## Which of the crystals that contain sulfur has the wanted minimum direct gap

Question: which of 11 crystals that contain sulfur has a minimum direct gap of 2.920 eV, within 0.100 eV? We calculate the minimum direct gap with PBEsol+D3 in GPAW, one candidate at a time. All structures were first relaxed with HSE06+D3. The calculations here then started from them.

The mean atomic mass of every candidate is already known:

\begin{tabular}{lrr}
\hline
candidate & structure & mean atomic mass (u) \\
\hline
Bi2S2O & P4/nmm & 100 \\
GaS & R-3m & 51 \\
CS2 & Pbcn & 25 \\
H4CSN2 & Pmc2\_1 & 10 \\
HgS & Pnma & 116 \\
CS2 & Pnma & 25 \\
CS2 & Cmce & 25 \\
Mg2Ga2Te2S3 & P-3m1 & 60 \\
Mg2In2Te2S3 & P-3m1 & 70 \\
Ga8Se5S3 & P3m1 & 66 \\
Mg2Al2Te2S3 & P-3m1 & 50 \\
\hline
\end{tabular}

Earlier results for crystals that contain sulfur show that those with a higher mean atomic mass mostly have a smaller minimum direct gap. That guides the choice here.

Starting with CS2 (Pbcn), we get a minimum direct gap of 3.298 eV. Above target. Next is Mg2Al2Te2S3, with a higher mean atomic mass of 50 u. Result: 2.854 eV. This crystal meets the condition, and the search ends here.